**The ionisation energy of films with (100) faces: a search for a target value**

Out of 9 films with (100) faces, we look for a crystal whose ionisation energy comes to 7.33 eV, allowing 0.06 eV. Its ionisation energy is computed candidate by candidate with HSE06@PBE in GPAW. It should be kept in mind that the geometries come from a prior relaxation with PBE. Earlier calculations give the band gap of each candidate, and these values are listed in the table below.

| candidate | crystal structure | film | band gap (eV) |
|---|---|---|---|
| MgH2(100) | rutile | 9.0 Å | 4.564 |
| Zn4CdSe4S(100) | Imm2 | 4.1 Å | 3.256 |
| CdSnO3(100) | C2/m | 17.4 Å | 2.065 |
| AlGa4P5(100) | I-4 | 17.4 Å | 1.855 |
| GaAlN2(100) | – | 10 Å, Al at the surface | 3.592 |
| PbSbBrO2(100) | I4mm | 5.9 Å | 1.974 |
| Al4GaP5(100) | I-4 | 4.4 Å | 1.316 |
| Ag2IBr(100) | P4/nmm | 6.4 Å | 1.454 |
| Ta2O5(100) | Pmmn | 9.7 Å | 4.165 |

Earlier results for films with (100) faces show that those with a larger band gap mostly have a higher ionisation energy as well. This trend guides the choice of which candidate to try next. The search begins with Ag2IBr(100), which yields 6.10 eV. Being below the target, the result points toward a larger band gap, so we calculate GaAlN2(100) (3.592 eV) and find 6.77 eV. That result is too low, so a crystal with a larger band gap comes next: Ta2O5(100), whose band gap is 4.165 eV. It gives 7.36 eV. Because this result meets the target of 7.33 eV within the tolerance, this crystal is the one the search was after.